Which of these 13 crystals that contain indium has a longitudinal speed of sound of 3.5 km/s, within 0.2 km/s? I calculated the longitudinal speed of sound with PET-OMat-S+D3(BJ) in UPET, one candidate at a time. The table below gives the mean nearest-neighbour distance of each candidate, taken from earlier calculations.

| candidate | mean nearest-neighbour distance (Å) |
|---|---|
| InAlN2 (P-4m2) | 1.98 |
| Al2Ga2InN5 (Cm) | 1.93 |
| InAgHg2Te4 (I-42m) | 2.79 |
| InPS4 (I-4) | 2.13 |
| Ga2InAs3 (P3m1) | 2.49 |
| In2SbP (Pmn2_1) | 2.62 |
| ScAlIn4N6 (Pm) | 2.21 |
| Ga4In3Sb7 (R3m) | 2.69 |
| ScAl4Ga2InP8 (Pm) | 2.38 |
| Sc2Al2GaInN6 (Cm) | 1.96 |
| LiInS2 (I-42d) | 2.41 |
| Al2Ga2In2Sb5As (Pm) | 2.63 |
| AlGaInP3 (Cm) | 2.39 |

I chose the next candidate using a trend from earlier results for crystals that contain indium: where the mean nearest-neighbour distance is larger, the longitudinal speed of sound is mostly lower.

1. The search starts at AlGaInP3, whose longitudinal speed of sound is 5.8 km/s.
2. To bring the value down I chose InAgHg2Te4, with a larger mean nearest-neighbour distance (2.79 Å). It gives 2.9 km/s.
3. A straight line through the last two results puts the target at a mean nearest-neighbour distance of about 2.71 Å. The nearest candidate left is Ga4In3Sb7 (2.69 Å), and it gives 3.6 km/s.

This crystal is the match, and the search is finished after three runs.